Search among crystals that contain vanadium for a specified maximum zone-centre phonon frequency without LO shift

We sought, among 14 crystals that contain vanadium, a crystal with a maximum zone-centre phonon frequency without LO shift of 688.20 cm⁻¹, within 20.00 cm⁻¹. The maximum zone-centre phonon frequency without LO shift was calculated for one candidate at a time with MACE-MPA-0 in MACE. The table below gives the mean nearest-neighbour distance of each candidate, taken from earlier calculations.

| candidate | structure | mean nearest-neighbour distance (Å) |
|---|---|---|
| HfVWC3 | P-3m1 | 2.169 |
| Hf2VIrO8 | Cmm2 | 2.001 |
| VPbS3 | P6_3/mmc | 2.535 |
| V2CoAu | P4/mmm | 2.416 |
| CsV2P2 | I4/mmm | 2.649 |
| VRu3 | Cu3Au type | 2.692 |
| VWO4 | P2/c | 1.993 |
| VW2Mo3C6 | P3m1 | 2.168 |
| VCoN2 | R-3m | 2.021 |
| VW2Si5Ge | Cm | 2.578 |
| VW3Si8 | Cmmm | 2.585 |
| VCo2Si6 | P-3m1 | 2.317 |
| V5CN4 | R-3m | 2.029 |
| V4Ni4Si3Pb | P-43m | 2.391 |

Previous results for crystals that contain vanadium show a general tendency for the maximum zone-centre phonon frequency without LO shift to be lower when the mean nearest-neighbour distance is larger, and candidates were chosen with this in mind.

1. The first candidate is VW2Si5Ge, for which the maximum zone-centre phonon frequency without LO shift comes out at 385.56 cm⁻¹.
2. This is too low, so a crystal with a smaller mean nearest-neighbour distance was chosen next: VW2Mo3C6, with a mean nearest-neighbour distance of 2.168 Å. It gives 651.06 cm⁻¹.
3. Being below the target, this result points to a smaller mean nearest-neighbour distance. V5CN4, with 2.029 Å, was therefore calculated next and gives 538.48 cm⁻¹.
4. For V5CN4, the value departs from the target instead of approaching it. The mean nearest-neighbour distance alone therefore does not account for the trend. Since the result is too low, a candidate with a smaller mean nearest-neighbour distance was selected, namely Hf2VIrO8 (2.001 Å), which gives 705.40 cm⁻¹.

This is the crystal sought, identified after four runs.